This entry searches 11 films with (110) faces for an electron affinity of 3.62 eV within 0.09 eV. Each candidate is calculated in turn with HSEsol in VASP 6.6.1. The geometries were relaxed with PBE prior to these calculations. The following values of band gap come from earlier calculations on the candidates.

| candidate | crystal structure | film | band gap (eV) |
|---|---|---|---|
| AlP(110) | zinc blende | 5.8 Å | 1.06 |
| GaCuSe2(110) | I-42d | 12.0 Å | 1.75 |
| GaCuS2(110) | I-42d | 7.6 Å | 2.49 |
| CdPdO2(110) | Pmna | 3.5 Å | 1.91 |
| InAs(110) | zinc blende | 4.4 Å | 2.16 |
| MgO(110) | rock salt | 13.5 Å | 3.50 |
| AlAs(110) | zinc blende | 4.1 Å | 2.63 |
| SiO2(110) | C222_1 | 4.4 Å | 7.28 |
| CsKI2(110) | – | 11 Å, K at the surface | 4.23 |
| InP(110) | zinc blende | 6.3 Å | 1.29 |
| CdSe(110) | zinc blende | 4.4 Å | 2.74 |

Among films with (110) faces, a larger band gap has mostly gone with a smaller electron affinity in earlier results. The choice of the next candidate relies on this, within films with (110) faces only.

Starting with GaCuS2(110), the calculated electron affinity is 3.73 eV. The next candidate, AlAs(110), has a larger band gap of 2.63 eV and gives 3.53 eV. The search stops here, since this crystal meets the target. Total: two runs.